Aim: to find which of 15 crystals of space group C2/m that contain aluminium has a formation energy of -0.32 eV/atom, within 0.08 eV/atom. The formation energy is calculated with PBEsol in the unnamed plane-wave code, one candidate at a time.

The table below lists the mean nearest-neighbour distance of each candidate, taken from earlier calculations.

```
candidate      mean nearest-neighbour distance (Å)
Na4AlGaNi2F14                                1.961
Ti3Al2N5                                     2.037
AlGa2Au3O6                                   1.977
TiTaAl6                                      2.694
Ti6Al5Ga                                     2.787
AlGa2Cu3O6                                   1.874
Al3InN4                                      2.037
AlIn2Cu3O6                                   1.895
ZnAlIr4B4                                    2.234
AlGa2Ag3O6                                   1.976
NaAl3Ag2O6                                   2.069
YSc8AlGa2N12                                 2.172
Al2CuRh                                      2.558
ScAl2Cu3O6                                   1.871
Al2Ga2GeO8                                   1.811
```

Within crystals of space group C2/m that contain aluminium, the mean nearest-neighbour distance and the formation energy have so far tended to rise together, those with a larger mean nearest-neighbour distance mostly having a higher formation energy. This informs the selection.

The search starts with Ti3Al2N5, which gives -1.60 eV/atom. Below target. Next: Al2CuRh, larger mean nearest-neighbour distance (2.558 Å). Result: -0.45 eV/atom. On a linear estimate the target corresponds to a mean nearest-neighbour distance of about 2.617 Å. Among those left, TiTaAl6 lies closest with 2.694 Å. Its result is -0.37 eV/atom. This is the crystal that was sought, and the search ends.